In this example we want to find the biaxial strain in the (001) plane at which the mean nearest-neighbour distance of ZrTi2Pb3O9 (P4mm) comes to 2.0425 Å, within 0.0007 Å. We answer this with calculations using PBE in VASP 6.6.1. Only -0.75, 0, +0.75 and +1.5 % are available as settings for the runs, and any answer must be chosen from among them.

At -0.75 %, the starting point of the search, the result is 2.0341 Å.

With a value that is too low, we can use what physics tells us to pick the next setting. In this case stretching a crystal usually moves its atoms apart, which points toward +0.75 %, and that setting gives 2.0423 Å.

That result is close enough to the target, 2.0425 Å, and the search ends after two runs.